I looked for the biaxial strain in its plane at which the minimum direct gap of ScAlCl6 (single layer) hits 5.35 eV (tolerance 0.01 eV), using HSE06 in Quantum ESPRESSO 7.5. The structures were relaxed with r2SCAN beforehand. Runs are only available at 0, +0.75, +1.5 and +3 %.

The first run, at 0 %, gives 5.38 eV. The value from the first run, at the edge of the available settings, is too high. That leaves one direction only, and +0.75 % gives 5.37 eV. Right direction, but not far enough, so next is +1.5 %: 5.35 eV. That is within the tolerance, so the search stops here.

Every run above is in the table below, in the order it was made.

| strain (%) | minimum direct gap (eV) |
|---|---|
| 0 | 5.38 |
| 0.75 | 5.37 |
| 1.5 | 5.35 |